Films with (11-20) faces that contain phosphorus: selection by electron affinity

The search covers 11 films with (11-20) faces that contain phosphorus and seeks an electron affinity of 4.556 eV, within 0.050 eV. Each step is one HSE03 calculation in VASP. All calculations use structures relaxed earlier with PBEsol. Earlier calculations give the band gap of each candidate:

| candidate | crystal structure | film | band gap (eV) |
|---|---|---|---|
| AlGaInP3(11-20) | P3m1 | 4.0 Å | 2.5 |
| Al3As2P(11-20) | P3m1 | 9.9 Å | 1.3 |
| In3AsP2(11-20) | P3m1 | 10.5 Å | 1.4 |
| Be3Si3AsP5(11-20) | – | 11 Å, As at the surface | 0.7 |
| In3SbAsP(11-20) | P3m1 | 8.7 Å | 1.4 |
| Al2AsP(11-20) | R3m | 3.9 Å | 2.6 |
| GaIn2AsP2(11-20) | P3m1 | 8.2 Å | 1.7 |
| Al4InP5(11-20) | R3m | 7.8 Å | 1.9 |
| BeSiP2(11-20) | – | 11 Å, P at the surface | 0.6 |
| B2PN(11-20) | R3m | 7.2 Å | 0.8 |
| AlInP2(11-20) | R3m | 8.0 Å | 1.9 |

In earlier results for films with (11-20) faces that contain phosphorus, band gaps and electron affinities mostly move in opposite directions. A larger band gap thus suggests a smaller electron affinity.

The first candidate is Al2AsP(11-20). Its electron affinity comes out as 3.585 eV.

Since the value is too low, the next candidate has a smaller band gap: Al3As2P(11-20), with 1.3 eV. Result: 4.529 eV.

This is the crystal sought, and the search stops here after two runs.